At what biaxial strain in the (001) plane does Ba2NbInO6 (P4/mmm) arrive at a minimum direct gap of 1.49 eV, give or take 0.01 eV? The search below answers this with PBE calculations in VASP 6.6.1. Because runs can only be performed at -1, -0.5, 0, +0.5 and +1 %, the question comes down to choosing among these settings.

Starting at 0 %, the calculation returns 1.45 eV. The result lies below the target. To find out which way to go, a second run is made at −0.5 %, and it gives 1.47 eV.

On a linear estimate, the target lies at about −1.00 %. The nearest setting that can be used is −1 %, and it gives 1.49 eV. That is within the tolerance, so the search ends there, after three runs.

The table below lists every run described above, in the order in which it was carried out.

| strain (%) | minimum direct gap (eV) |
|---|---|
| 0 | 1.45 |
| −0.5 | 1.47 |
| −1 | 1.49 |